We want to find the biaxial strain in the (001) plane at which SiGe2SnO8 (C2/m) has a density of 6.018 g/cm³, allowing 0.006 g/cm³ either way. Each run is a calculation with r2SCAN in VASP 6.6.1. Runs are available at -1, -0.5, 0, +0.5 and +1 % and at no other settings.

We start at 0 % and get 6.073 g/cm³. The result is too high, and stretching a crystal usually lowers its density. Following that, we choose +1 % for the next run and obtain 6.015 g/cm³. This result is close enough to the target, so the search stops after two runs. An interpolation between the runs puts the exact target of 6.018 g/cm³ at about +0.948 %.